LDA calculations in the unnamed plane-wave code are used to find the biaxial strain in the (0001) plane at which the band gap of Ba3BPO3 (P6_3/mmc) equals 1.152 eV to within 0.007 eV. The structures were not relaxed with the method used for these calculations. They come from an earlier relaxation with PBEsol. Runs are available at -1, 0, +1 and +2 % and at no other settings.

Starting at +2 %, we get a result of 1.139 eV. With the starting setting at the edge of what is available and its result below the target, the search can only proceed in one direction. It moves to 0 %, where the calculation returns 1.208 eV.

Between 0 % and +2 % the result crosses the target, so the next run is at +1 %. It gives 1.172 eV. Since +1 % and +2 % are neighbours among the available settings and the target of 1.152 eV lies between their results, there is nothing further to try. Neither result is within the tolerance. The nearer one belongs to +2 %, at 1.139 eV. Interpolating linearly between them, the target would be met at roughly +1.6 %.